15 crystals of four elements. Looking for a formation energy of −2.35 eV/atom (within 0.10 eV/atom). One calculation per candidate, MACE-MPA-0 in MACE.

The table lists the mean nearest-neighbour distance for each candidate. These values come from earlier calculations.

| candidate | structure | mean nearest-neighbour distance (Å) |
|---|---|---|
| SrZn2AsP | P3m1 | 2.633 |
| TaSi4Ge4C | Imm2 | 2.265 |
| Al3In2Sb4As | R3m | 2.682 |
| ZrTaCN | P3m1 | 2.244 |
| LuYAl2O6 | P4/mmm | 1.990 |
| TaNbSiC | P4/mmm | 2.396 |
| SnPbBi2O6 | Pmm2 | 2.155 |
| Al2GaB3Sb6 | P3m1 | 2.410 |
| ScIn3Cd2O8 | R-3m | 2.183 |
| Cd2Sn2Te3Se | P4/mmm | 3.035 |
| CsRb5Br2O2 | I4/mmm | 3.023 |
| ScNbPb2O6 | Pmm2 | 2.065 |
| SrCaIr3O8 | R3m | 2.082 |
| Zn6TeSO4 | Cm | 2.097 |
| La3Si2N3O4 | Immm | 2.113 |

Among crystals of four elements, earlier results link a larger mean nearest-neighbour distance to a higher formation energy in most cases. The choice follows this.

First calculation, TaNbSiC: 0.00 eV/atom.

Too high. Next comes LuYAl2O6, whose mean nearest-neighbour distance is smaller at 1.990 Å. Its result is −3.32 eV/atom.

Linear estimate for mean nearest-neighbour distance: 2.109 Å. La3Si2N3O4 is closest among those left, with 2.113 Å. Value −2.32 eV/atom.

The crystal we looked for is found. The search ends.